This workflow searches for the biaxial strain in the (0001) plane that brings the volume per atom of W4Te7Se (P3m1) to 24.83 Å³ (tolerance 0.08 Å³). Each run is a rev-vdW-DF2 calculation in VASP. Runs are possible at -2, -1, 0, +1 and +2 % and at no other setting.

We start at +2 %, which gives 25.57 Å³. Because stretching a crystal usually gives it more volume and the current value is too high, the workflow selects +1 % as the next setting. It returns 25.19 Å³. A straight line through the last two runs reaches the target at about +0.1 %. The nearest available setting is 0 %, which gives 24.81 Å³. As this falls within the tolerance, the search is complete after three runs.